The target was a volume per atom of 16.9 Å³, with a tolerance of 0.5 Å³, and the candidates were 14 crystals of three elements. Each run used optB88-vdW in CP2K and covered a single candidate.

The table below listed the candidates with their mean atomic mass, which was known before the search began.

| candidate | structure | mean atomic mass (u) |
|---|---|---|
| AuAsF4 | Cmmm | 57.98 |
| LaSc3As4 | Pm-3m | 71.68 |
| HfTaC2 | R-3m | 95.87 |
| TiTeSe | P3m1 | 84.81 |
| PtTeS | F-43m | 118.25 |
| NbSnS4 | P-6m2 | 56.64 |
| Ge2Sb2Te5 | Cm | 114.09 |
| CuBS2 | Amm2 | 34.62 |
| Ca3LaGe8 | P-4m2 | 70.02 |
| TaWS4 | P-6m2 | 82.17 |
| TiMo3Te8 | P-6m2 | 113.04 |
| Sn5Se7S3 | P3m1 | 82.84 |
| GePb6C7 | R3m | 99.99 |
| WMoS4 | P-3m1 | 68.01 |

Earlier data on crystals of three elements showed a higher mean atomic mass mostly paired with a larger volume per atom. The next candidate was chosen with this in mind. The first candidate was TiMo3Te8, whose volume per atom came out as 27.9 Å³. Being too high, the result led to the choice of WMoS4, a crystal with a lower mean atomic mass of 68.01 u, which yielded 18.3 Å³. A straight line through the last two results put the target at a mean atomic mass of about 61.44 u. Of the remaining candidates, AuAsF4 came nearest, at 57.98 u, and gave 16.7 Å³. This crystal met the target within the tolerance, and the search ended after three runs.